The question is which pressure brings the mean nearest-neighbour distance of YNiSb (half-Heusler) to 2.728 Å within 0.001 Å. It is answered by runs with rSCAN in GPAW. The available settings are limited to 0, 1, 2 and 3 GPa.

The first run, at 0 GPa, gives 2.737 Å.

So far the value is too high. It is known that pressure usually brings the atoms closer together. This points to 2 GPa as the next setting. The result is 2.719 Å.

A linear estimate from the last two runs puts the target at about 1.0 GPa. The closest setting on offer is 1 GPa. It gives 2.728 Å.

This is within the tolerance. The search ends.